Among 9 crystals that contain zirconium, the task is to find one with a formation energy of -3.8851 eV/atom, within 0.1000 eV/atom. Candidates were run with SCAN in VASP, one by one.

For each candidate the mean atomic mass is already known. It is listed here.

| candidate | mean atomic mass (u) |
|---|---|
| ZrTiPb2O6 (P4mm) | 64.95 |
| ZrHfSiGeO8 (I-4m2) | 41.54 |
| Zr3As4 (I-43d) | 81.91 |
| Zr3Al2W3C4 (P3m1) | 77.27 |
| Zr2PdSb3 (P-4m2) | 109.02 |
| Ba2ZrNbO6 (Fm-3m) | 55.48 |
| ZrO2 (P4_2/nmc) | 41.07 |
| BaCaZr2O6 (Amm2) | 45.59 |
| ZrHgS3 (R-3c) | 77.60 |

Earlier results for crystals that contain zirconium show that those with a higher mean atomic mass mostly have a higher formation energy. This guides the choice of the next candidate.

The search begins with Zr3As4, which gives -1.0488 eV/atom. The result lies above the target. We therefore moved to a lower mean atomic mass and tried ZrHfSiGeO8 (41.54 u), which gives -3.1725 eV/atom. Since the value is too high, the next candidate should have a lower mean atomic mass. That is ZrO2, at 41.07 u, and it yields -3.8244 eV/atom. That settles it. This crystal is the one looked for, after three runs in total.